Take 12 crystals of space group Cm. We look for a transverse speed of sound of 2.22 km/s, with a tolerance of 0.10 km/s. We calculate one crystal after another with PBE in the unnamed code. The table below lists the mean nearest-neighbour distance for each candidate. These values come from earlier calculations.

```
candidate     mean nearest-neighbour distance (Å)
Al5GaSb2As4                                2.5131
Al6Sb3AsP2                                 2.4829
Sc2AlGaN4                                  2.1209
ScAl3In2N6                                 1.9799
In6SbAs3P2                                 2.6406
K4Na2Al2As3P                               2.8486
AlIn3Sb4                                   2.7826
ScAlIn4N6                                  2.0748
Al4In2As5P                                 2.4696
Ge3PbTeSe3                                 2.7106
GePb4Te2Se3                                2.9412
AlGa4InN6                                  1.9540
```

We can lean on earlier results for crystals of space group Cm. In those, the transverse speed of sound is mostly lower where the mean nearest-neighbour distance is larger. So we pick candidates with that in mind.

Take ScAlIn4N6 first. It gives 3.15 km/s. The value is above the target. Next comes a crystal with a larger mean nearest-neighbour distance: Al4In2As5P, at 2.4696 Å. Its result is 2.93 km/s. Too high. We move to Ge3PbTeSe3, whose mean nearest-neighbour distance is larger at 2.7106 Å. That gives 1.52 km/s. Fit a line through the two latest results. It suggests a mean nearest-neighbour distance of roughly 2.5910 Å. Among the rest, In6SbAs3P2 is closest with 2.6406 Å. That gives 2.20 km/s. In6SbAs3P2 meets the target. It gives 2.20 km/s. The search took four runs.